Biaxial strain in the (0001) plane needed for a chosen density in GaSe (R3m)

Question: at which biaxial strain in the (0001) plane does the density of GaSe (R3m) reach 4.93 g/cm³, within 0.01 g/cm³? We answer this with PBE+D3(BJ) calculations in GPAW 26.7.0. Runs can be done at -1.6, -0.8, 0, +0.8 and +1.6 % and nowhere else. Any answer has to come from one of these settings.

Run 1 is at 0 % and gives 5.03 g/cm³.

So far the result is too high. From physics, stretching a crystal usually lowers its density. The next setting is chosen on the side this points to. +0.8 % gives 4.98 g/cm³.

A straight line through the last two points hits the target near +1.60 %. Running at +1.6 %, the closest setting, gives 4.93 g/cm³.

This matches 4.93 g/cm³ within the tolerance. No further runs are needed.